# Matching a set band gap for SiO2 (Cc) by varying the pressure

To find the pressure giving SiO2 (Cc) a band gap of 6.749 eV (tolerance 0.030 eV), a series of r2SCAN calculations was carried out in VASP 6.6.1. Results can only be obtained for 0, 3, 6 and 9 GPa.

The initial calculation, at 9 GPa, returns 6.838 eV. With the first result too high at an end of the range, only one side of the settings was left to try. Setting 6 GPa came next and yielded 6.745 eV. This lies within the tolerance, so the search ends here.